# The strain along [001] under uniaxial stress needed for a chosen birefringence in SrCu2O2 (I4_1/amd)

For SrCu2O2 (I4_1/amd), which strain along [001] under uniaxial stress brings the birefringence to -0.0789, within 0.0030? We calculate it with r2SCAN+D4, using the unnamed code. The settings we can actually compute are -2, -1, 0, +1 and +2 %, and no others.

At 0 % the result is -0.0708. That is too high. One run does not tell us which way to go, so we try +1 % next and get -0.0841. Between 0 % and +1 %, which are neighbours, the result passes through -0.0789. Still, neither run is within the tolerance. We report +1 % as the closest, at -0.0841. A straight line between the two points gives about +0.6 % for the target.